Among 11 films with (110) faces, I looked for one with an ionisation energy of 5.41 eV (within 0.09 eV), calculating candidates one by one with PBEsol+D3 in SIESTA.

Earlier calculations provide the mean nearest-neighbour distance for every candidate, as shown in the following table.

```json
[
  {"candidate": "ZnS(110)", "crystal structure": "zinc blende", "film": "9.6 Å", "mean nearest-neighbour distance (Å)": 2.291},
  {"candidate": "CdTe(110)", "crystal structure": "zinc blende", "film": "4.6 Å", "mean nearest-neighbour distance (Å)": 2.758},
  {"candidate": "RbI(110)", "crystal structure": "CsCl type", "film": "12.3 Å", "mean nearest-neighbour distance (Å)": 3.748},
  {"candidate": "ZnO(110)", "crystal structure": "zinc blende", "film": "6.4 Å", "mean nearest-neighbour distance (Å)": 1.906},
  {"candidate": "In2Ge2O7(110)", "crystal structure": "C2/m", "film": "16.0 Å", "mean nearest-neighbour distance (Å)": 1.847},
  {"candidate": "Zn2CdO3(110)", "crystal structure": "Cmc2_1", "film": "10.1 Å", "mean nearest-neighbour distance (Å)": 1.969},
  {"candidate": "Sn2IF3(110)", "crystal structure": "Cmcm", "film": "4.1 Å", "mean nearest-neighbour distance (Å)": 2.319},
  {"candidate": "ZnF2(110)", "crystal structure": "rutile", "film": "10.2 Å", "mean nearest-neighbour distance (Å)": 1.982},
  {"candidate": "GaCuSe2(110)", "crystal structure": "I-42d", "film": "5.9 Å", "mean nearest-neighbour distance (Å)": 2.381},
  {"candidate": "AlAs(110)", "crystal structure": "zinc blende", "film": "16.2 Å", "mean nearest-neighbour distance (Å)": 2.453},
  {"candidate": "RbCl(110)", "crystal structure": "CsCl type", "film": "13.7 Å", "mean nearest-neighbour distance (Å)": 3.332}
]
```

Earlier results for films with (110) faces show that those with a larger mean nearest-neighbour distance mostly have a lower ionisation energy, and this is used to guide the choice of candidates.

1. The first candidate is RbI(110), with a calculated ionisation energy of 4.76 eV.
2. The value is too low. Moving to a smaller mean nearest-neighbour distance, the next candidate was RbCl(110), with 3.332 Å, and it gave 5.12 eV.
3. Too low, so CdTe(110) was next, as its mean nearest-neighbour distance of 2.758 Å is smaller. The result was 5.36 eV.

The result agrees with 5.41 eV, which identifies this crystal as the one sought.